### ZnCd2Cl6 (C2/m): the biaxial strain in the (010) plane that gives a chosen density

The density of ZnCd2Cl6 (C2/m) should reach 3.91 g/cm³ within 0.01 g/cm³. The biaxial strain in the (010) plane is varied to find the point. Method: PET-MAD-S 1.6+D3(BJ), program: UPET. The available settings are -0.8, 0, +0.8 and +1.6 %. No others can be run.

Starting point: 0 %. Result: 3.95 g/cm³. Current value: too high. Since stretching a crystal usually lowers its density, the search moves toward +1.6 %. The run at +1.6 % gives 3.86 g/cm³.

Drawing a straight line through the two latest runs points to about +0.71 %. So the next run is at +0.8 %, which gives 3.91 g/cm³. The value is within the tolerance. The target was 3.91 g/cm³. Runs made: three runs.

Each run from the steps above is listed here. The order is the order of the runs.

\begin{tabular}{lr}
\hline
strain (\%) & density (g/cm³) \\
\hline
0 & 3.95 \\
1.6 & 3.86 \\
0.8 & 3.91 \\
\hline
\end{tabular}